Among 8 crystals of space group Im-3, one with a longitudinal speed of sound of 3.931 km/s, within 0.060 km/s, is sought. Candidates are calculated one at a time with PBEsol in the unnamed plane-wave code. Earlier calculations provide the volume per atom of every candidate, listed below.

```
candidate  volume per atom (Å³)
RhSb3                     24.72
IrSb3                     24.95
PdSb3                     26.16
IrAs3                     19.08
IrP3                      16.06
IrBi3                     28.25
CoSb3                     22.67
FeSb3                     23.13
```

Among crystals of space group Im-3, those with a larger volume per atom have mostly had a lower longitudinal speed of sound in earlier results, and the choice of candidates follows this.

The first candidate is IrAs3, with a longitudinal speed of sound of 5.398 km/s.

Too high, hence a larger volume per atom. RhSb3, at 24.72 Å³, gives 4.725 km/s.

To bring the value down, IrBi3 with a larger volume per atom (28.25 Å³) is calculated next: 3.458 km/s.

By a straight line through the last two results, the target lies at a volume per atom of about 26.93 Å³. PdSb3 (26.16 Å³) is nearest and yields 3.954 km/s.

With the result inside the tolerance of the target, this crystal is the one sought. The search took four runs.